Using r2SCAN in VASP, we calculate the ionisation energy of 13 films with (001) faces one by one until we find an ionisation energy of 4.74 eV within 0.10 eV.

Previous calculations have already given the mean nearest-neighbour distance of all candidates, summarised below.

```
candidate,crystal structure,film,mean nearest-neighbour distance (Å)
TiO2(001),Pnma,13.6 Å,1.840
TlCl(001),rock salt,19.0 Å,2.996
CsClO4(001),F-43m,12.1 Å,1.756
NaReO4(001),I4_1/a,5.8 Å,1.856
YAsO4(001),I4_1/a,8.4 Å,1.803
SiN2(001),Pa-3,8.9 Å,1.602
GaAs(001),Pa-3,7.1 Å,2.424
PbTe(001),rock salt,12.9 Å,3.064
MgC2(001),I4/mmm,16.9 Å,1.565
MgZnO2(001),I4_1/amd,4.3 Å,2.102
CaBr2(001),rutile,8.8 Å,2.803
CaSO4(001),Cmcm,14.0 Å,1.617
AgCl(001),rock salt,5.4 Å,2.710
```

In earlier work on films with (001) faces, crystals with a larger mean nearest-neighbour distance mostly had a lower ionisation energy. We rely on this trend, within films with (001) faces, to pick the next candidate.

We start with CsClO4(001) and obtain 7.41 eV. The value exceeds the target. Next is PbTe(001), with a larger mean nearest-neighbour distance, namely 3.064 Å. The calculation gives 4.76 eV. This is the crystal that meets the target of 4.74 eV, so the search is complete.